## Finding a crystal with a chosen work function among films with (010) faces that contain silicon

Which of these 11 films with (010) faces that contain silicon has a work function of 2.966 eV, to within 0.080 eV? To find out, we calculate the work function for one candidate at a time, using PBEsol in Quantum ESPRESSO 7.5. Before we begin, it helps to look at the mean nearest-neighbour distance of each candidate. The values come from earlier calculations and are shown below.

| candidate | crystal structure | film | mean nearest-neighbour distance (Å) |
|---|---|---|---|
| NaCa2MgSi2(010) | – | 9 Å, Na at the surface | 2.824 |
| ZrTiSi2(010) | Pmn2_1 | 6.7 Å | 2.480 |
| Sr2Si(010) | Pnma | 5.1 Å | 3.033 |
| W3MoSi8(010) | Immm | 11.7 Å | 2.551 |
| PtSi(010) | Pnma | 3.6 Å | 2.418 |
| CoNi2RuSi4(010) | – | 12 Å, Ru at the surface | 2.262 |
| SiGe2C(010) | Cm | 4.7 Å | 2.000 |
| HfTiSi2(010) | – | 8 Å, Hf at the surface | 2.624 |
| ZrSi(010) | Cmcm | 4.9 Å | 2.652 |
| ScVSi2(010) | Pmc2_1 | 10.1 Å | 2.467 |
| TiPtSi2(010) | P2_1/m | 7.4 Å | 2.455 |

Among films with (010) faces that contain silicon, a larger mean nearest-neighbour distance mostly goes together with a smaller work function, as earlier results show. This gives us a useful hint for choosing the next candidate. The first candidate is Sr2Si(010). Its work function comes out as 2.194 eV. Too low. So the next pick has a smaller mean nearest-neighbour distance. NaCa2MgSi2(010), with 2.824 Å, gives 2.934 eV. This matches the target of 2.966 eV, so this crystal is the one we were looking for. The search took two runs.